**Determination of the share of P replaced by As giving a set density for CdGeP2 (R3m)**

Task: find the share of P replaced by As at which CdGeP2 (R3m) has a density of 4.536 g/cm³ (tolerance 0.040 g/cm³). Method: PET-OMAD-S, in UPET. Runs can be made only at 0, 37.5, 50, 87.5 and 100 %.

Starting at 87.5 %: 5.308 g/cm³. The value is too high. One run does not give the direction, so a second run follows at 50 %: 4.998 g/cm³. Not yet at the target, though moving toward it. Run at 37.5 %: 4.884 g/cm³. Continuing in the same direction, to 0 %: 4.510 g/cm³. This is close enough to the target, and the search ends here after four runs. For exactly 4.536 g/cm³, interpolation between runs points to about 2.6 %.